A step-by-step search among crystals of two elements for a target minimum direct gap

Our task is to find a crystal. It should have a minimum direct gap of 5.21 eV, within 0.20 eV. The candidates are 12 crystals of two elements, and we calculate them one by one with LDA in VASP 6.6.1. The crystal structures were relaxed before these calculations. This was done with another method, PBEsol.

Each candidate has a known mean atomic mass. The following table lists them.

```
candidate        mean atomic mass (u)
SiGe3 (R-3m)                     61.5
CuH (wurtzite)                   32.3
SiO2 (I4/mmm)                    20.0
Y2O3 (R-3c)                      45.2
TiO2 (P4_2/mnm)                  26.6
CdTe (wurtzite)                 120.0
Si5Ge (Imm2)                     35.5
Si5Ge2 (Cm)                      40.8
Mg3As2 (Pn-3m)                   44.6
Si3Ge (Cm)                       39.2
CO2 (C2)                         14.7
CuCl (I4_1/amd)                  49.5
```

Earlier work on crystals of two elements gives us a hint. If the mean atomic mass is higher, the minimum direct gap is mostly smaller. We follow this hint when choosing.

We start with CuCl. The calculation gives 1.47 eV. This falls short of the target. Next we look for a lower mean atomic mass. We take CO2, whose mean atomic mass is 14.7 u. It yields 7.49 eV. By a straight line through the last two points, the target lies near 27.9 u in mean atomic mass. TiO2 (26.6 u) is nearest and gives 1.79 eV. A linear estimate from the last two results places the target near a mean atomic mass of 19.5 u. The closest remaining candidate is SiO2, at 20.0 u, giving 5.28 eV. This crystal fits. The search is over.